The aim was to find the shear strain between [001] and [110] at which the electron mean free path at 300 K of Ir (fcc) reached 8.1 nm within 0.1 nm. This was determined from r2SCAN calculations in the unnamed code. The grid of settings comprised 0, +1.8, +3.6 and +5.4 % only.

The search began at 0 %, where the value was 8.5 nm.
The starting run was made at the end of the available range, and its value was too high. Only settings on one side were left, and +3.6 % was tried next. It gave 8.1 nm.
The result met the target of 8.1 nm within the tolerance, so no further runs were made.